## Tuning the effective hole mass of MgSe (wurtzite) by biaxial strain in the (0001) plane

At what biaxial strain in the (0001) plane would the effective hole mass of MgSe (wurtzite) reach 0.486 mₑ, within 0.006 mₑ? Calculations with PBE in GPAW were used to find out. The atomic positions and cells came from an earlier relaxation with PBEsol. Only a fixed set of settings was available for the simulations: -2, -1, 0, +1 and +2 %.

A first calculation at 0 % yielded 0.506 mₑ. That was too high, and a single run could not show which way to go, so a second run followed at +1 %. It gave 0.490 mₑ. This result fell within the tolerance, so no further runs were needed. In all, the search took two runs.